The search concerns which of 11 crystals of space group R-3m has a Fermi velocity of 4.550 ×10⁵ m/s to within 0.200 ×10⁵ m/s. Candidates are evaluated one by one using PW91 in FLEUR. The crystal structures had been relaxed beforehand with PBE. Known values of the mean atomic mass are given for all candidates in the following table.

| candidate | mean atomic mass (u) |
|---|---|
| GaAuTe2 | 130.5 |
| ZnCoO2 | 39.1 |
| LiTiS2 | 29.7 |
| Hg2SeS | 128.1 |
| AgAu | 152.4 |
| FeNi | 57.3 |
| HgPSe2 | 97.4 |
| RhRu3 | 101.5 |
| Co3Pd | 70.8 |
| Cu3Rh | 73.4 |
| AlAuTe2 | 119.8 |

For crystals of space group R-3m, it is known from earlier results that the Fermi velocity is mostly higher where the mean atomic mass is higher. This relation is applied when candidates are chosen. The search begins with AlAuTe2, for which a Fermi velocity of 7.168 ×10⁵ m/s is calculated. The result lies above the target, and the next candidate is therefore HgPSe2, whose mean atomic mass is lower at 97.4 u. A value of 6.685 ×10⁵ m/s is obtained. Since this result is too high, a crystal with a lower mean atomic mass is selected next: Co3Pd, with 70.8 u, which gives 2.864 ×10⁵ m/s. A linear estimate from the last two results puts the target near a mean atomic mass of 82.5 u. The nearest remaining candidate, Cu3Rh, with 73.4 u, yields 4.191 ×10⁵ m/s. The wanted crystal could not be located among the candidates examined. It is inferred from the results and the governing rule that its mean atomic mass lies between 73.4 u and 97.4 u, a range in which no untried candidate is found. Across the four runs performed, the closest value, 4.191 ×10⁵ m/s, was computed for Cu3Rh.